Using RPBE in Quantum ESPRESSO 7.5, we look through 10 crystals that contain magnesium one by one for a band gap of 1.1 eV, within 0.1 eV. For the structures, we used geometries relaxed with PBEsol. The following table lists the candidates together with their mean atomic mass, known beforehand.

```
candidate      structure  mean atomic mass (u)
Mg2Sn       antifluorite                  55.8
Mg2P2O7             C2/m                  20.2
LaMg2Ge2           P-3m1                  66.6
NaMgSb            P4/nmm                  56.4
MgAlInO4             R3m                  32.9
NaMgAs            P4/nmm                  40.7
Mg2Zn3HgO6            C2                  45.1
Mg2N2O7             C2/m                  17.1
Mg2Hg3O5            Imm2                  73.0
Mg4SiSnO8          F-43m                  26.6
```

Among crystals that contain magnesium, a higher mean atomic mass has mostly gone with a smaller band gap in earlier results. We use this to choose the next candidate.

A first calculation, for MgAlInO4, yields a band gap of 2.8 eV. Too high, then, so we look for a higher mean atomic mass and pick Mg2Zn3HgO6 (45.1 u). The result is 0.8 eV. From a straight line through the last two results, the mean atomic mass we want is about 43.3 u. The nearest remaining candidate is NaMgAs (40.7 u), giving 1.2 eV. This is the crystal in question, found after three runs.